Adjusting the biaxial strain in the (110) plane to set the maximum zone-centre phonon frequency without LO shift of Ba2CaWO6 (I4/m)

To determine at which biaxial strain in the (110) plane the maximum zone-centre phonon frequency without LO shift of Ba2CaWO6 (I4/m) comes to 832.30 cm⁻¹ (within 2.00 cm⁻¹), we performed a series of PBEsol calculations with VASP 6.6.1. Runs can be carried out only at -1.2, 0, +1.2 and +2.4 %, with no intermediate settings.

The first run, at 0 %, gives 814.60 cm⁻¹.

This falls below the target, so a second run at -1.2 % was needed to see which way to proceed, and it gives 832.00 cm⁻¹. The result lies close enough to 832.30 cm⁻¹ to fall within the tolerance, and no further runs are needed.